# Finding a target work function in films with (11-20) faces

Goal: among 10 films with (11-20) faces, find one whose work function is 4.86 eV within 0.05 eV. Calculations use LDA in CP2K, one crystal at a time. Earlier calculations give the mean nearest-neighbour distance of each candidate. They are listed below.

| candidate | crystal structure | film | mean nearest-neighbour distance (Å) |
|---|---|---|---|
| NiCu(11-20) | R-3m | 5.0 Å | 2.3673 |
| La3Cd4Hg2(11-20) | – | 8 Å, Cd at the surface | 3.0153 |
| In2AgHg(11-20) | – | 7 Å, Ag at the surface | 2.7702 |
| LaHg2(11-20) | P6/mmm | 5.0 Å | 3.1044 |
| NiS(11-20) | R3m | 9.4 Å | 2.1606 |
| LaNi2Si(11-20) | R-3m | 6.0 Å | 2.4023 |
| Al2Ni(11-20) | P-3m1 | 11.1 Å | 2.3678 |
| AlNi(11-20) | R-3m | 8.1 Å | 2.3936 |
| MoP(11-20) | WC type | 4.8 Å | 2.3895 |
| AlCu(11-20) | R-3m | 5.5 Å | 2.4448 |

We use a trend from earlier results for films with (11-20) faces: where the mean nearest-neighbour distance is larger, the work function is mostly smaller.

We start with LaHg2(11-20), which gives 4.05 eV.

Too low. Next is AlCu(11-20), whose mean nearest-neighbour distance is smaller, at 2.4448 Å. The result is 4.20 eV.

Since the result is too low, the next candidate has a smaller mean nearest-neighbour distance: NiS(11-20), at 2.1606 Å, giving 5.27 eV.

Fitting a straight line to the last two results points to about 2.2695 Å in mean nearest-neighbour distance. Among those left, NiCu(11-20) is nearest with 2.3673 Å. Its result is 4.86 eV.

This crystal fits, and the search is done after four runs.